**Finding the strain along [010] under uniaxial stress at which Nb3WO8 (P2/m) reaches a target volume per atom**

To find the strain along [010] under uniaxial stress that brings the volume per atom of Nb3WO8 (P2/m) to 11.523 Å³ (tolerance 0.010 Å³), we ran a series of PET-MAD-S 1.6 calculations in UPET. Only the settings -3, -2, -1 and 0 % are accessible in the present set of runs.

A first calculation at 0 % results in 11.576 Å³.

At this stage the result was too high. It is known that stretching a crystal usually gives it more volume, so -2 % was chosen next, giving 11.453 Å³.

A straight line through the last two runs reaches the target at about -0.9 %. The nearest available setting, -1 %, gives 11.517 Å³.

The result agrees with the target of 11.523 Å³ within the tolerance, so the search stopped here.